### Finding a crystal with a target density among crystals of space group P4/mmm that contain oxygen

Out of 9 crystals of space group P4/mmm that contain oxygen, which has a density of 6.61 g/cm³, within 0.08 g/cm³? I computed candidates one after another with PET-MAD-S 1.6 in UPET 0.3.1. The mean atomic mass is already known for each candidate:

| candidate | mean atomic mass (u) |
|---|---|
| SrPdO2 | 57 |
| Ba2TiPbO6 | 63 |
| TiPbSO2 | 64 |
| Cd2SO | 68 |
| BaSrTa2O6 | 68 |
| NbAlPb2O6 | 63 |
| Sr2LuVO6 | 50 |
| NbInPb2O6 | 72 |
| NbGaPb2O6 | 67 |

Among crystals of space group P4/mmm that contain oxygen, those with a higher mean atomic mass have mostly had a higher density in earlier results. That guides which candidate to try.

First candidate NbGaPb2O6, result 8.85 g/cm³.

Above the target. A lower mean atomic mass is tried with Sr2LuVO6 (50 u), which gives 6.29 g/cm³.

As the value fell short of the target, SrPdO2, whose mean atomic mass is higher at 57 u, was calculated next and gave 6.66 g/cm³.

It matches 6.61 g/cm³, which ends the search after three runs.